### Finding the biaxial strain in the (11-20) plane that gives Mg (hcp) the wanted maximum zone-centre phonon frequency without LO shift

Let's find, for Mg (hcp), the biaxial strain in the (11-20) plane at which the maximum zone-centre phonon frequency without LO shift is 281 cm⁻¹, allowing 2 cm⁻¹ either way. The calculations are done with PBEsol in VASP. Our options for the calculation are -3.6, -2.4, -1.2 and 0 %. Any answer has to be one of these.

First we try 0 %, which gives 251 cm⁻¹. Because the first run used an extreme setting and undershot, every remaining candidate lies on the same side. Next up is -2.4 %, and it comes out at 272 cm⁻¹. Put a straight line through the last two results and it crosses the target around -3.4 %. The closest setting on offer is -3.6 %, which gives 281 cm⁻¹. So we are within the tolerance of the target and can stop here.

All the runs just described are collected below, in the order they were carried out.

| strain (%) | max. phonon at Γ, no LO shift (cm⁻¹) |
|---|---|
| 0 | 251 |
| -2.4 | 272 |
| -3.6 | 281 |